Among 11 crystals of two elements, we look for a crystal whose volume per atom equals 15.2 Å³ within 1.0 Å³. Each candidate is calculated in turn with PBE in the unnamed plane-wave code. Each candidate's mean atomic mass, known in advance, appears in the table below.

```
candidate  structure  mean atomic mass (u)
CdTe4          Pm-3m                   125
Be2Pd         P4/mmm                    41
Ge2Sn3        I4/mmm                   100
InB2            R-3m                    45
InTe4         P4/mmm                   125
RuAs3      ReO3 type                    81
CdO3          P4/nmm                    40
TaAl5         P4/mmm                    53
CsSc          P6/mmm                    89
Sr2Br         P6/mmm                    85
PbF             R-3m                   113
```

For crystals of two elements, earlier results link a higher mean atomic mass to a larger volume per atom in most cases, which directs the search.

A first calculation for Ge2Sn3 gives 24.7 Å³. This is too high, so we turn to a crystal with a lower mean atomic mass: RuAs3, with 81 u, gives 28.1 Å³. Contrary to the rule of thumb, RuAs3 lands further from the target, which shows that mean atomic mass is not all that counts. The search goes on. Being above the target, this points to a crystal with a lower mean atomic mass, and TaAl5, at 53 u, yields 34.5 Å³. With TaAl5, the result moves the wrong way, against the rule of thumb. This means mean atomic mass does not account for everything, and we go on with the search. To bring the value down, we select CdO3, whose mean atomic mass of 40 u is lower, and obtain 14.7 Å³. This crystal is the one sought, and the search ends.